### On the biaxial strain in the (0001) plane required for a given strain normal to the plane of MgHgSe2 (R3m)

The question considered here is which biaxial strain in the (0001) plane gives MgHgSe2 (R3m) a strain normal to the plane of 1.725 %, to within 0.200 %. It is answered with vdW-DF-C09 calculations carried out in SIESTA 5.4.2. The set of settings at which calculations were possible is limited to -1.6, -0.8, +0.8 and +1.6 %.

A first run is made at +0.8 %, giving −0.911 %. The value obtained so far is too low. Since a crystal that is stretched in a plane usually gets thinner across it, the next run uses −0.8 %, which gives 0.906 %. The last two results, joined by a straight line, indicate a setting of about −1.52 %. The next run uses the closest available value, −1.6 %, and gives 1.837 %. Since this agrees with the target of 1.725 % to within the tolerance, the search concludes after three runs.